One by one, 10 crystals with the rock-salt structure can be calculated with LDA in SIESTA. The question is which of them has a maximum zone-centre phonon frequency without LO shift of 574.21 cm⁻¹, within 20.00 cm⁻¹. From earlier calculations, the bulk modulus of each candidate is already known:

| candidate | bulk modulus (GPa) |
|---|---|
| ZnO | 222.1 |
| NbGe | 168.6 |
| SnTe | 51.7 |
| SnSb | 63.0 |
| MgSe | 67.6 |
| NbC | 337.5 |
| LiCl | 42.6 |
| TaC | 365.8 |
| ZnTe | 69.7 |
| GeSn | 68.1 |

Earlier results for crystals with the rock-salt structure show that those with a higher bulk modulus mostly have a higher maximum zone-centre phonon frequency without LO shift. This guides the choice of the next candidate. First up is MgSe, which gives 202.28 cm⁻¹. The result lies below the target. We move to a crystal with a higher bulk modulus, NbC (337.5 GPa), and get 555.07 cm⁻¹. That is close enough to the target to end the search, after two runs, with this crystal.